We seek the pressure at which the density of In5CuAgSn (P4mm) equals 7.81 g/cm³ to within 0.01 g/cm³. The calculations use SevenNet-0 as implemented in SevenNet 0.13.0. Runs are limited to 0, 0.5, 1 and 1.5 GPa, and no intermediate settings are available.

At 1 GPa, the starting point, the result is 7.74 g/cm³. Physically, pressure raises the density. As the value so far is too low, the next run was made with 1.5 GPa, which yields 7.81 g/cm³. This lies within the tolerance, and the search is complete after two runs in total.